The question is at which strain along [100] under uniaxial stress the mean nearest-neighbour distance of ZnP4 (P4_12_12) reaches 2.241 Å, within 0.001 Å. Calculations with PBEsol in VASP answer it. Only the settings -2.4, -1.2, 0, +1.2 and +2.4 % are available for runs.

At 0 % the result is 2.244 Å. The value so far is too high. It is known that stretching a crystal usually moves its atoms apart. The next setting is chosen on the side this points to. That setting is -1.2 %. It gives 2.241 Å. This is close enough to the target. No further runs are needed.